### The longitudinal speed of sound of crystals that contain titanium and a search for a chosen value

This search asks which of 10 crystals that contain titanium reaches a longitudinal speed of sound of 5.959 km/s, within 0.100 km/s. We use PET-OMAD-S in UPET 0.3.1 and calculate one candidate at a time. For each candidate we already know the mean atomic mass, as the following table shows.

```
candidate,structure,mean atomic mass (u)
HfTi3B8,P6/mmm,34.0
Ti2NbRu3,Cmmm,82.0
TiNbMo2,Cmmm,83.2
Ti3MoSi2C6,C2,30.6
PbTiO3,cubic perovskite,60.6
TiAlWSn3,Cc,102.5
ZrTi7Si8,Pmmm,40.7
TiTa2NbSi4,Pmm2,76.9
Ti2PtMoSi4,Pm,62.4
TiPtGe,half-Heusler,105.2
```

For crystals that contain titanium, earlier results show that the mean atomic mass and the longitudinal speed of sound mostly move in opposite directions, so that a higher mean atomic mass goes with a lower longitudinal speed of sound. We used this trend to pick the next candidate. Our first choice is TiAlWSn3, with a calculated longitudinal speed of sound of 4.465 km/s. Since we are below the target, we look for a lower mean atomic mass. For TiTa2NbSi4 it is 76.9 u, and the result is 5.556 km/s. Drawing a straight line through the last two results, we expect the target near a mean atomic mass of 67.4 u. The closest remaining candidate is Ti2PtMoSi4 (62.4 u), which yields 5.730 km/s. The last two results define a straight line, which meets the target at a mean atomic mass of about 43.3 u. Of the remaining candidates, ZrTi7Si8 with 40.7 u is nearest to this, and it gives 6.450 km/s. If the result changes linearly with the mean atomic mass through the last two points, the target lies at about 55.5 u. We therefore take PbTiO3, whose mean atomic mass of 60.6 u is the closest left, and get 5.974 km/s. With this result the crystal meets the requirement, and the search stops.